Which of 8 films with (001) faces reaches an electron affinity of 1.830 eV, within 0.100 eV? To answer this, I computed the electron affinity of one candidate at a time with BLYP in Quantum ESPRESSO 7.5. For the geometries, I used structures relaxed beforehand with a different method, PBEsol. The band gap of every candidate is known from earlier calculations and is given in the following table.

| candidate | crystal structure | film | band gap (eV) |
|---|---|---|---|
| Ta3N5(001) | Cmcm | 15.4 Å | 1.242 |
| SrS(001) | – | 15 Å, Sr at the surface | 2.526 |
| Sr3Pb2S5(001) | – | 15 Å, Pb at the surface | 1.437 |
| Sr3Zn2S5(001) | – | 15 Å, Zn at the surface | 0.224 |
| ScInO3(001) | C2/m | 13.1 Å | 2.795 |
| HfO2(001) | P2_1/c | 10.3 Å | 3.847 |
| Sr3Cd2S5(001) | – | 15 Å, Cd at the surface | 0.406 |
| ScAlN2(001) | I4_1/amd | 8.3 Å | 1.489 |

For films with (001) faces, previous results indicate that the electron affinity is mostly smaller when the band gap is larger. This guided my selection.

1. The first candidate was Ta3N5(001), for which I obtained an electron affinity of 3.278 eV.
2. The value exceeds the target. I therefore chose a candidate with a larger band gap, namely SrS(001) (2.526 eV), and obtained 1.779 eV.

This crystal is therefore the one I was looking for.